Which of 15 crystals of space group R3 has a band gap of 2.007 eV, within 0.200 eV? I calculate the band gap with PBE0@PBE in GPAW, one candidate at a time. The geometries come from a prior relaxation carried out with PBEsol. Below, each candidate is listed with its mean atomic mass, which I already have.

```
candidate      mean atomic mass (u)
Li7BiO6                       25.25
MgZnGe2O6                     33.09
Al3GaS6                       34.30
AlBi3O6                       74.99
Li2ZrWO6                      38.49
HfZn2GeO6                     47.79
Ga3InO6                       42.00
AlGa3O6                       33.21
BaSr2Al3Si3H3                 40.07
Zn2SiSnO6                     37.35
Al5BN6                        19.15
Al3InO6                       29.18
ZrCdAu6S6                    112.70
LuAlGa2O6                     43.74
Si2SnPbS6                     57.44
```

In earlier results for crystals of space group R3, the band gap mostly went down when the mean atomic mass went up. This guides the search. The search begins with LuAlGa2O6. Its band gap is 5.825 eV. The result is above the target. Next is AlBi3O6, with a higher mean atomic mass of 74.99 u, which gives 4.023 eV. A straight line through the last two results puts the target at a mean atomic mass of about 109.95 u. Of the candidates left, ZrCdAu6S6 comes nearest, with 112.70 u, and it gives 1.884 eV. This crystal meets the target, and I end the search.